The electron affinity of LiBiBr2Cl2 (Cmmm) as a function of number of layers: work so far

For LiBiBr2Cl2 (Cmmm), the task is to tune the number of layers until the electron affinity is 3.811 eV, within 0.030 eV. Each setting is calculated with r2SCAN+rVV10 in the unnamed code. The calculations can be done at 1, 2, 3 and 5 layers and at no other settings.

Our first calculation was done at 5 layers. It gives 4.021 eV.

The first run already used the setting at the end of the range, and its value came out too high. Only settings on one side remain, so the next run used 2 layers, which gave 3.828 eV. The value is within the tolerance, and we stopped the search at this point, after two runs in total.